# Target band gap for GaBP2 (P3m1), varying the biaxial strain in the (0001) plane

This search looks for the biaxial strain in the (0001) plane that brings the band gap of GaBP2 (P3m1) to 0.38 eV, within 0.02 eV, using PBE in VASP. Geometries come from an earlier relaxation with PBEsol. We can run at -1, 0, +1 and +2 %, nothing in between.

A first calculation at 0 % yields 0.32 eV.

Too low. With one point the direction is unknown, so the next run is at +1 %, giving 0.43 eV.

No setting meets the target of 0.38 eV. The results of 0 % and +1 %, neighbouring settings, lie on either side of it, but neither is within the tolerance. Closest is +1 %, with 0.43 eV. A straight line between the two results reaches 0.38 eV at about +0.5 %.